Calculations with optB88-vdW in VASP are used to find the biaxial strain in the (0001) plane at which the minimum direct gap of Al3GaInAs5 (R3m) equals 0.26 eV to within 0.01 eV. All calculations start from structures relaxed earlier with PBE. Within this work, runs are possible at -0.75, 0, +0.75 and +1.5 % and at no other settings.

Starting at 0 %, the calculation gives 0.23 eV. The value is too low. Which way to move is not yet known from one run, so +0.75 % is tried next and gives 0.20 eV.

According to a linear estimate from the last two runs, the target lies near -0.75 %. The closest available setting, -0.75 %, gives 0.26 eV. The tolerance is satisfied at this point, which concludes the search.

The table below lists all runs described above, in the order in which they were carried out.

```
strain (%)  minimum direct gap (eV)
0                              0.23
0.75                           0.20
-0.75                          0.26
```